Screening of films that contain aluminium by ionisation energy

The task is to find which of 15 films that contain aluminium has an ionisation energy of 5.336 eV, within 0.100 eV. The ionisation energy is calculated for one candidate at a time with optB88-vdW in SIESTA 5.4.2. Prior to these calculations, all structures had been relaxed using PBEsol.

For each candidate, the band gap is available from earlier work and is summarised here.

| candidate | crystal structure | film | band gap (eV) |
|---|---|---|---|
| AlIn2As3(100) | I-4m2 | 8.4 Å | 1.14 |
| AlBiO3(11-20) | R3c | 8.0 Å | 2.06 |
| AlGaO3(10-11) | R-3 | 16.1 Å | 2.71 |
| ScAl3N4(010) | Cm | 4.8 Å | 2.01 |
| ScAl3O6(0001) | – | 9 Å, Sc at the surface | 2.39 |
| AlInO3(11-20) | R3c | 5.2 Å | 1.67 |
| AlGa3In2N6(10-10) | P31m | 9.9 Å | 1.29 |
| Al2GaAs3(11-20) | P3m1 | 8.0 Å | 1.20 |
| Al2InB3N6(11-20) | – | 9 Å, In at the surface | 0.80 |
| Al3GaO6(0001) | – | 9 Å, Ga at the surface | 4.06 |
| Sc3Al2N5(110) | I4/mmm | 6.5 Å | 1.07 |
| AlGa2In2P5(010) | Imm2 | 6.0 Å | 0.28 |
| YAlO3(11-20) | R-3c | 5.3 Å | 4.14 |
| ScAlMgO4(11-20) | R3m | 8.1 Å | 3.84 |
| Al2B3SbN6(11-20) | – | 9 Å, Sb at the surface | 3.09 |

The choice is guided by a trend seen in earlier results for films that contain aluminium: where the band gap is larger, the ionisation energy is mostly higher as well.

First, Al3GaO6(0001) was calculated, giving 6.702 eV. The result exceeds the target. The next candidate is therefore AlGaO3(10-11), whose band gap is smaller at 2.71 eV. Its result was 7.235 eV. For AlGaO3(10-11), the result moved in the wrong direction. This shows that the band gap is not all that matters. The search continues with the remaining candidates. As the value is too high, the search moved to a smaller band gap, choosing Al2InB3N6(11-20) (0.80 eV). The calculation gave 4.352 eV. A linear estimate from the last two results placed the target at a band gap of about 1.45 eV. The nearest candidate left was AlGa3In2N6(10-10) (1.29 eV), which gave 5.547 eV. The straight line through the two latest results met the target at a band gap of about 1.20 eV, and Al2GaAs3(11-20), at 1.20 eV, was the nearest candidate left. It gave 5.354 eV. The result matches the target of 5.336 eV, so this is the crystal that was looked for. The search took five runs.